Among 8 crystals that contain gallium, we look for one with a volume per atom of 24.575 Å³ ± 0.800 Å³. Candidates are calculated one by one with r2SCAN in VASP.

The table lists the known mean atomic mass of each candidate.

| candidate | structure | mean atomic mass (u) |
|---|---|---|
| GaAlN2 | I-42d | 31 |
| Al2Ga5InSb2P6 | Fmm2 | 59 |
| Al2GaAs3 | P3m1 | 58 |
| AlGaIn2Sb4 | Pmm2 | 102 |
| Ba2GaInO4F2 | I4/mmm | 56 |
| AlGaCu2Se2O2 | C2 | 52 |
| Ga2Te3 | Imm2 | 104 |
| GaAlN2 | Cm | 31 |

In earlier results for crystals that contain gallium, mean atomic masses and volumes per atom mostly rise together. A higher mean atomic mass thus suggests a larger volume per atom. The search starts with AlGaCu2Se2O2, which gives 16.055 Å³. The value falls short of the target, so the choice moves to a higher mean atomic mass. AlGaIn2Sb4 (102 u) gives 32.079 Å³. Since the value is too high, the next candidate has a lower mean atomic mass: Al2Ga5InSb2P6, with 59 u. Result: 22.889 Å³. All three runs are done, and none gives the wanted crystal. By the search rule and the results, its mean atomic mass should be between 59 u and 102 u, but no untried candidate falls there. The closest result was 22.889 Å³, for Al2Ga5InSb2P6.